Search over strain along [001] under uniaxial stress for WAs2 (Cmc2_1). Target mean nearest-neighbour distance: 2.4665 Å ± 0.0005 Å. Method PET-MAD-S 1.6, program UPET. Only -1.5, -1, -0.5 and 0 % are open for calculation.

The first calculation, at 0 %, returns 2.4771 Å.

Current result: too high. Because stretching a crystal usually moves its atoms apart, -1 % is the setting to try next. The run gives 2.4700 Å.

A straight line through the last two runs reaches the target near -1.49 %. Nearest available setting -1.5 % gives 2.4668 Å.

The target is met within tolerance after three runs. No further runs.